## Setting the strain normal to the plane of HgS (P3_221) by means of the biaxial strain in the (11-20) plane

This section determines the biaxial strain in the (11-20) plane at which HgS (P3_221) has a strain normal to the plane of -0.307 %, to within 0.070 %, using HSE06+D3 calculations in VASP 6.6.1. I could run the calculations only at the following settings: -1.5, -0.75, +0.75 and +1.5 %.

A first run at -1.5 % resulted in 0.817 %.

It is known that a crystal that is stretched in a plane usually gets thinner across it. Because the current value was too high, this pointed to -0.75 % as the next setting, and the run there gave 0.397 %.

From a straight line through the previous two runs, I estimated about +0.51 %. The nearest setting available was +0.75 %, where the value came out as -0.330 %.

With this value inside the tolerance, I ended the search, having made three runs.